Which biaxial strain in the (0001) plane brings the band gap of Al2O3 (R-3c) to 7.75 eV, give or take 0.03 eV? The calculations below, done with LAK in VASP 6.6.1, settle it. Structures came from an earlier relaxation with PBE. As for the grid, it covers -3.6, -2.4, -1.2 and 0 % and nothing in between, since no other settings could be run.

I began at 0 % and got 7.10 eV. With the first run at the end of the range already too low, the search could only move one way. Running -1.2 % gave 7.37 eV. Based on a straight line through the previous two runs, about -2.9 % should do it. Running at -2.4 %, the nearest option, gives 7.58 eV. A straight line through the last two runs reaches the target at about -3.4 %. The nearest available setting is -3.6 %, which gives 7.76 eV. That is within tolerance of the target, so the search stops here.